Which of 10 films with (111) faces has a maximum atomic spin moment of 0.825 μB, within 0.100 μB? We calculate the maximum atomic spin moment one candidate at a time with PBE in FLEUR. Before the calculations, each crystal structure was relaxed with PBEsol. Earlier calculations give the density of states near the Fermi level of each candidate:

| candidate | crystal structure | film | DOS within 0.2 eV of the Fermi level (states/eV per atom) |
|---|---|---|---|
| AlFe3(111) | Cu3Au type | 8.3 Å | 0.99 |
| AlCo3(111) | Cu3Au type | 8.1 Å | 1.33 |
| GdPt3(111) | Cu3Au type | 9.4 Å | 0.91 |
| Ni3Au2(111) | – | 10 Å, Au at the surface | 1.19 |
| FeCo3(111) | Cu3Au type | 6.0 Å | 0.92 |
| CoPd(111) | – | 9 Å, Co at the surface | 1.38 |
| Ni3Pt(111) | Cu3Au type | 8.3 Å | 1.59 |
| Fe3Pt3Ge2(111) | – | 8 Å, Pt at the surface | 0.65 |
| Fe3Ni2Mo3(111) | – | 8 Å, Mo at the surface | 1.11 |
| MnPt3(111) | – | 9 Å, Mn at the surface | 0.97 |

Guided by earlier results for films with (111) faces, in which the maximum atomic spin moment is mostly smaller where the density of states near the Fermi level is higher, the search proceeds accordingly.

The first candidate is AlCo3(111), with a maximum atomic spin moment of 1.562 μB.

Since the value lies above the target, we choose CoPd(111), a crystal with a higher density of states near the Fermi level (1.38 states/eV per atom). It returns 2.058 μB.

The rule of thumb fails for CoPd(111), whose result moved away from the target. The density of states near the Fermi level alone does not decide the outcome. Since the value lies above the target, we choose Ni3Pt(111), a crystal with a higher density of states near the Fermi level (1.59 states/eV per atom). It returns 0.776 μB.

With the target of 0.825 μB met, this crystal is the one sought, found after three runs.